Goal for Mg2SiGeN4 (Pc): find the biaxial strain in the (010) plane at which its minimum direct gap reaches 3.61 eV, within 0.01 eV. We calculate this with PBEsol+D3(BJ) in GPAW. All geometries had been relaxed with PBEsol before this step. The available settings are limited to -0.75, 0, +0.75 and +1.5 %, and the answer must be sought among these.

First run at 0 %: 3.65 eV.

Too high so far. To see which direction helps, a second run at +0.75 %: 3.61 eV.

Close enough to 3.61 eV, so we're done.